Calculations with r2SCAN+D3(BJ) in VASP 6.6.1 are used to find the pressure at which AlB7N8 (Cm) has a minimum direct gap of 2.56 eV. A deviation of up to 0.01 eV is accepted. Only 0, 1, 2 and 4 GPa are possible as settings for the runs.

A first run at 0 GPa gives 2.66 eV. An end setting was tried first, and the value it gave lies above the target. The remaining candidates are therefore all on one side. 1 GPa is next and yields 2.58 eV. The value moved toward the target without reaching it. The next run is further along, at 4 GPa, and gives 2.47 eV. By a linear estimate from the last two runs, the target lies at about 1.5 GPa. The next run uses the nearest setting, 2 GPa, and gives 2.52 eV. Among the available settings, none hits the target. The results for 1 GPa and 2 GPa bracket 2.56 eV, and these two settings are neighbours. The better of them is 1 GPa, with 2.58 eV. By linear interpolation, the target would be reached at roughly 1.3 GPa.